# Si4SnC5 (R3m): adjusting biaxial strain in the (0001) plane to reach a set band gap

At what biaxial strain in the (0001) plane does Si4SnC5 (R3m) have a band gap of 0.753 eV, within 0.020 eV? LDA runs in CP2K 2026.2 are used to find out. The available settings are -1.5, 0, +1.5 and +3 %, and nothing in between can be run.

Starting at 0 % yields 0.947 eV.

Too high so far. With a single point the direction is unknown, so +1.5 % is tried next, giving 1.107 eV.

Drawing a straight line through the last two results puts the target at about −1.8 %. The run at −1.5 %, the nearest setting, gives 0.742 eV.

With 0.742 eV, the run at −1.5 % meets the target. This took three runs in all.

All runs described above are listed below in the order they were made.

```
strain (%)  band gap (eV)
0                   0.947
1.5                 1.107
−1.5                0.742
```